At which thickness of a film with (100) faces does the mean nearest-neighbour distance of RuS2 (Pnnm) come to 2.173 Å, within 0.003 Å? We answer this with PET-OMat-S+D3(BJ) calculations in UPET. The settings we can compute are limited to 4.5, 6.8, 9 and 11.3 Å.

The starting point is 11.3 Å, with a result of 2.223 Å. A first run at the outermost setting gave a value that was too high. The only way to go from there is toward the other end, so we tried 9 Å next and got 2.216 Å.

The last step went the right way but not far enough, so we go further, to 6.8 Å. That gives 2.194 Å. We are getting closer but have not reached the target yet, so we continue to 4.5 Å, which gives 2.172 Å. This is close enough to the target of 2.173 Å, and the search ends after four runs.